The task was to find, among 14 crystals that contain gallium, one whose maximum instantaneous d-shell moment was 2.819 μB within 0.060 μB. Candidates were calculated one at a time with PBEsol+DMFT in w2dynamics 1.1.5 on the bands of Quantum ESPRESSO 7.5. The geometries used here came from an earlier relaxation with r2SCAN. The DMFT results are for the paramagnetic state at 600 K.

Each candidate's maximum lasting d-shell moment, taken from earlier calculations, is given in the table.

```
candidate              max. lasting moment of a d shell (μB)
AlGaFe2Co4 (P4/mmm)                                     2.59
VGa (P4/mmm)                                            0.26
Mn3GaCo4 (P4/mmm)                                       3.35
NbGaPt (half-Heusler)                                   0.02
Ga4CoIr3 (Im-3m)                                        0.41
GaFe2Co (F-43m)                                         2.44
Mn2Ga (I4/mmm)                                          0.56
VGaO3 (R3c)                                             1.95
AlGaCo2 (P4/mmm)                                        0.17
VGaO4 (Cmcm)                                            0.00
GaInCuO4 (R3m)                                          0.91
Sc2Ga4FeGe2 (I4/mmm)                                    0.24
Nb2GaC (R3m)                                            0.07
LuGa5Co (P4/mmm)                                        0.07
```

Among crystals that contain gallium, earlier results had shown that the maximum instantaneous d-shell moment was mostly larger where the maximum lasting d-shell moment was larger. We used this to pick candidates.

The maximum instantaneous d-shell moment of GaFe2Co, the first candidate, was 2.689 μB.

This was too low, so the next candidate had a larger maximum lasting d-shell moment: AlGaFe2Co4, at 2.59 μB. It gave 2.795 μB.

This was the crystal being looked for, and the search ended there.